**Adjusting the density of SiGe2Pb (P3m1) by varying the biaxial strain in the (0001) plane**

The question here is which biaxial strain in the (0001) plane gives SiGe2Pb (P3m1) a density of 5.921 g/cm³, to within 0.010 g/cm³. Calculations with PET-MAD-S 1.6, run in UPET 0.3.1, are used to answer it. The possible settings for a run are limited to -1.5, -0.75, 0, +0.75 and +1.5 %, so the answer has to be found among these values.

At 0 %, the starting point, the calculation gives 5.989 g/cm³. The present result is too high, and stretching a crystal usually lowers its density. This points to +1.5 % as the next setting. There the value comes out at 5.855 g/cm³. From the last two results a linear estimate of +0.76 % follows. The nearest available setting to this is +0.75 %, which gives 5.922 g/cm³. That is within the tolerance, and no further run is needed.